# Which share of N replaced by C gives the target density of states near the Fermi level in HfN (rock salt)

The question is what share of N replaced by C brings the density of states near the Fermi level of HfN (rock salt) to 0.248 states/eV per atom, give or take 0.007 states/eV per atom. It is settled by LDA calculations in SIESTA. Before these calculations, each structure was relaxed using PBEsol. Runs are possible only at 0, 33.3, 66.7 and 100 %.

The search begins at 0 %, which gives 0.290 states/eV per atom.

Since the first run sat at the edge of the available settings and its value was too high, the remaining settings all lie on one side. Of these, 66.7 % is tried next and gives 0.182 states/eV per atom.

The last two runs, joined by a straight line, point to about 26 %. The run is made at 33.3 %, the nearest setting, and gives 0.247 states/eV per atom.

That is within the tolerance, so the search ends here.